## Which of the crystals of three elements meets a set elastic constant C44

Which of 12 crystals of three elements has an elastic constant C44 of 61.84 GPa, within 4.00 GPa? We calculate the elastic constant C44 one candidate at a time with PET-OMat-S in UPET 0.3.1. For each candidate, the volume per atom from earlier calculations is as follows.

```
candidate  structure  volume per atom (Å³)
CoCu2Sn         P4mm                14.047
VMnC           I-4m2                10.459
MnPtTe2        P-3m1                22.231
TiPtSi4         R-3m                16.198
Mn2FeCo        F-43m                11.285
Co3Pt2Re3      P-6m2                13.639
La2CuPd       P4/mmm                24.688
Cu2AgRh         P3m1                13.989
Ti3Rh2Mo      P4/mmm                15.228
AlCu2W        P4/mmm                13.379
AlCoAg2         R-3m                15.617
GdMgFe4        F-43m                15.029
```

Among crystals of three elements, a larger volume per atom has mostly gone with a lower elastic constant C44 in earlier results, and the search uses this as a guide.

Starting from La2CuPd, the calculated elastic constant C44 is 9.89 GPa.

Below target, so we choose a smaller volume per atom. MnPtTe2 (22.231 Å³) gives 13.93 GPa.

Since the result falls short, the next pick has a smaller volume per atom: TiPtSi4 at 16.198 Å³, yielding 61.66 GPa.

This crystal is the one sought, so the search ends after three runs.